### Density of PtSe2 (CdI2 type) as a function of pressure

Target for PtSe2 (CdI2 type): density of 10.193 g/cm³, tolerance 0.020 g/cm³. The setting varied is pressure. Calculations use PBE+D3(BJ) in GPAW 26.7.0. The grid of settings is fixed at 0, 1, 2 and 3 GPa, so every run has to use one of these.

The starting run, at 0 GPa, yields 9.902 g/cm³. As pressure raises the density, a value that is too low calls for a step toward 1 GPa. That run gives 10.052 g/cm³. The last two runs put the target at about 1.9 GPa on a straight line. The closest setting, 2 GPa, gives 10.186 g/cm³. This is within tolerance of the target, so the search ends.

Runs so far, in the order they were carried out:

```
pressure (GPa)  density (g/cm³)
0                         9.902
1                        10.052
2                        10.186
```